### Selecting a crystal with a set mean nearest-neighbour distance from crystals of space group P-6m2

The search covers 14 crystals of space group P-6m2 and looks for a mean nearest-neighbour distance of 1.480 Å within 0.020 Å. Each candidate is calculated in turn with PBEsol in Quantum ESPRESSO. The mean atomic mass is available for all candidates beforehand:

| candidate | mean atomic mass (u) |
|---|---|
| Mg2MoN2Cl | 34.67 |
| Zr3Ta2C5 | 69.56 |
| V2TeSe | 77.11 |
| Co3Ag | 71.17 |
| Ta2Nb2VN5 | 66.87 |
| TaCrN2 | 65.24 |
| MgIn2SnO6 | 46.86 |
| CrMoN2 | 43.99 |
| Ru2GeO | 72.69 |
| ZnFeO2 | 38.31 |
| Nb4Sb2O | 90.16 |
| GaInBi2O6 | 69.85 |
| MnCN2 | 23.74 |
| TaW2N3 | 98.44 |

Among crystals of space group P-6m2, earlier results show that a higher mean atomic mass mostly goes with a larger mean nearest-neighbour distance. This guides the choice of candidates. Mg2MoN2Cl comes first and gives 2.168 Å. Next, with a lower mean atomic mass: MnCN2 (23.74 u), giving 1.477 Å. The search stops here, since this crystal matches 1.480 Å.